## Determination of the strain along [0001] under uniaxial stress at which GaAlAs2 (R3m) attains a target density

The question addressed was at which strain along [0001] under uniaxial stress the density of GaAlAs2 (R3m) attains 4.465 g/cm³, within 0.004 g/cm³. It was answered by r2SCAN calculations performed with VASP 6.6.1. Only the settings -1.5, -0.75, 0, +0.75 and +1.5 % can be used for the runs.

The starting point was -0.75 %, for which 4.506 g/cm³ was found. A value that is too high has been obtained up to this point. Since stretching a crystal usually lowers its density, the setting +0.75 % is selected next, and the result is 4.464 g/cm³. The target of 4.465 g/cm³ is thus met within the tolerance, and the search is ended after two runs. Interpolation between the runs places the exact target of 4.465 g/cm³ at about +0.714 %.